## Finding a crystal with a wanted minimum direct gap among crystals of three elements

This part looks for a crystal among 10 crystals of three elements whose minimum direct gap is 0.9 eV, with a tolerance of 0.2 eV. Candidates are calculated one after the other with PBE, using FLEUR MaX-R8.1. The crystal structures used here had been relaxed beforehand with a different method, PBEsol. The mean atomic mass of each candidate is already known and is listed in the table below.

```
candidate,mean atomic mass (u)
Mg3Zn2O5 (R-3m),28.4
BaCdF4 (R-3m),54.3
Pb4SeS3 (Pm-3m),125.5
HfSn3O6 (P4/mmm),63.1
ZrSiO4 (F-43m),30.6
Ga3AlN4 (P-43m),36.5
BaInAs (P3m1),109.0
CsBaI3 (cubic perovskite),130.2
NaSbTe2 (P3m1),100.0
MgZn2Se3 (P3m1),65.3
```

Earlier results for crystals of three elements show that those with a higher mean atomic mass mostly have a lower value of the minimum direct gap. This was used to guide the choice of candidates.

The first calculation is for ZrSiO4 and gives 4.9 eV. This is too high, so the next candidate has a higher mean atomic mass: Pb4SeS3, with 125.5 u. It gives 0.2 eV. A straight line through the two latest results points to a mean atomic mass near 111.4 u. The remaining candidate closest to this is BaInAs (109.0 u). The calculation yields 0.8 eV. This is within the tolerance of the target, so this crystal is the one that was looked for.